**Determination of the pressure at which YNbO4 (P-4m2) attains a specified lattice parameter c**

Calculations with PBE in GPAW are carried out at several values of the pressure until the lattice parameter c of YNbO4 (P-4m2) lies within 0.01 Å of 5.26 Å. The available runs are limited to the settings 0, 4, 8 and 12 GPa.

The first calculation, at 0 GPa, yields 5.44 Å. Given that pressure usually shortens the lattice parameters, a value that is too high points towards 4 GPa. The run at that setting gives 5.37 Å. A straight line through the last two runs reaches the target at about 10.3 GPa. The nearest available setting, 12 GPa, gives 5.26 Å. The result meets the target within the tolerance, and the search stops here, after three runs.

The following table gives every run, in the sequence in which it was performed.

```
pressure (GPa),c (Å)
0,5.44
4,5.37
12,5.26
```